Finding the wanted mean nearest-neighbour distance among crystals that contain scandium

Goal: among 10 crystals that contain scandium, one with a mean nearest-neighbour distance of 2.12 Å, within 0.04 Å. The mean nearest-neighbour distance is calculated per candidate with SevenNet-l3i5 in SevenNet.

Each candidate's mean atomic mass is already available. The table lists it.

```
candidate   structure  mean atomic mass (u)
Y2ScAlO6        P-6m2                  34.6
MgScAu2       Heusler                 115.8
ScBiO3            R32                  60.4
Sc2Ti2O7        Fd-3m                  27.1
Sc2GeTe4        I-4m2                  96.1
Sc2AlInN4        Cmmm                  36.0
Sc2ZnPb        P4/mmm                  90.6
LiScCu2O4      P4/mmm                  30.4
ScPb2SbO6      P4/mmm                  67.7
Y5ScTa2O14       C2/m                  48.9
```

The search is guided by earlier results for crystals that contain scandium: where the mean atomic mass is higher, the mean nearest-neighbour distance is mostly larger too.

We start with ScBiO3 and obtain a mean nearest-neighbour distance of 2.19 Å. Since the value is above the target, the next choice is Y5ScTa2O14, whose mean atomic mass is lower at 48.9 u. The result is 2.10 Å. This crystal is the one that was looked for, and the search ends.